Let's find the share of Si replaced by Ge at which the lattice parameter b of ZrSi2 (Cmcm) hits 14.790 Å, within 0.005 Å. We use the unnamed code with PBE for each run. The list of possible settings is short: 0, 5, 12.5 and 25 %. Nothing outside that list can be run.

We begin at 25 %, which gives 14.890 Å.

Since the first run sat at one end of the range and its value was already too high, there is only one direction left to go. So we move to 12.5 %, which gives 14.824 Å.

From the last two runs, a linear estimate says about 6.1 %. We go to 5 %, as close as we can get, and the result is 14.814 Å.

Closer, but not there yet. Going further, to 0 %, gives 14.789 Å.

That is within the tolerance of the target, so the search ends here.

For the record, an interpolation between runs puts exactly 14.790 Å at roughly 0.20 %.